### Search for the biaxial strain in the (001) plane that gives TiW6 (Fmmm) the wanted density

For TiW6 (Fmmm), the biaxial strain in the (001) plane was sought at which the calculated density equals 17.18 g/cm³ within 0.03 g/cm³. All runs used PET-OMAD-S in UPET. At -1.2, 0, +1.2 and +2.4 %, and at no other setting, runs could be performed.

The search begins at 0 %, where the result is 17.39 g/cm³.
So far the result is too high, and stretching a crystal usually lowers its density. The search therefore moves to +1.2 %, where the value is 17.18 g/cm³.
Since this is within the tolerance, no further runs are needed, and the search is complete after two runs.